We searched 12 crystals that contain sulfur for one with a minimum direct gap of 2.1 eV, within 0.1 eV, computing the minimum direct gap of each candidate in turn with r2SCAN+rVV10 in VASP. Before the calculations, the structures were relaxed with a different method, PBEsol.

We already had the mean atomic mass of each candidate, listed here.

```
candidate     structure  mean atomic mass (u)
KBiS2              R-3m                    78
Mg5TeS4           I-4m2                    38
MgZnSeS             R3m                    50
Cd2PbS3           I-4m2                    88
Cs2S3            Cmc2_1                    72
Zn3HgPbS5           R3m                    76
CdZnS2             P3m1                    60
Ba3Nb4Pb3S16       C2/m                    74
CaSO4              Cmcm                    23
Cd4GeS6              Cc                    65
Sc2GaInS6            Cm                    47
Y2SO2             P-3m1                    48
```

The choice is guided by earlier results for crystals that contain sulfur, in which a higher mean atomic mass mostly came with a smaller minimum direct gap.

The search began with CaSO4, with a result of 7.3 eV. This is too high, so we turned to a crystal with a higher mean atomic mass: Cd2PbS3, whose mean atomic mass is 88 u, gives 1.6 eV. The last two results, taken on a straight line, call for a mean atomic mass near 82 u, and the best match remaining, KBiS2 with 78 u, gives 2.1 eV. This lies within the tolerance around the target of 2.1 eV, so this crystal is the one sought, found after three runs.